The share of Cr replaced by Mo giving NbCr2 (cubic Laves) a maximum zone-centre vibration frequency of 339.02 cm⁻¹ (within 2.00 cm⁻¹) is sought. Each run uses PET-OMat-S in UPET. Runs are available only at 25, 50, 75 and 100 %.

At 25 %: 376.53 cm⁻¹. Result of the first run is above the target. That run already sat at the limit of the range, so the search can only move one way. 50 % gives 355.31 cm⁻¹. Estimate by straight line: 69 %. Next run at 75 %: 342.58 cm⁻¹. Continue further, to 100 %: 337.62 cm⁻¹. That meets the tolerance. No further runs needed.